The task is to locate the share of In replaced by Al at which Ga2In6Te3Se5 (Pm) reaches a lattice parameter b of 3.931 Å, with a tolerance of 0.009 Å. Calculations were done with r2SCAN+D3(BJ) in VASP. Runs are available only at 0, 16.7, 66.7, 83.3 and 100 %.

The first run, at 16.7 %, gives 4.033 Å. That is too high, and one run does not show which way to go. A second run at 83.3 % gives 3.909 Å. On a linear estimate the target lies at about 71 %. Running at the nearest available setting, 66.7 %, yields 3.934 Å. This lies within tolerance of the target of 3.931 Å, and the search ends after three runs.